**Finding the pressure that gives SrSnBr4 (P4/nmm) a chosen lattice parameter c**

We want the pressure at which SrSnBr4 (P4/nmm) has a lattice parameter c of 11.3415 Å, give or take 0.0400 Å, and find it with r2SCAN+rVV10 in the unnamed plane-wave code. Only the settings 0, 1, 2, 3 and 4 GPa are available for runs.

Starting at 0 GPa, the result is 11.8999 Å. The value so far is too high. Since pressure usually shortens the lattice parameters, the next run moves to 2 GPa, which gives 11.4752 Å. On a straight line through the two most recent points, the target would be met at about 2.6 GPa. The closest available setting, 3 GPa, gives 11.3260 Å. That is close enough to the target of 11.3415 Å, and the search stops after three runs.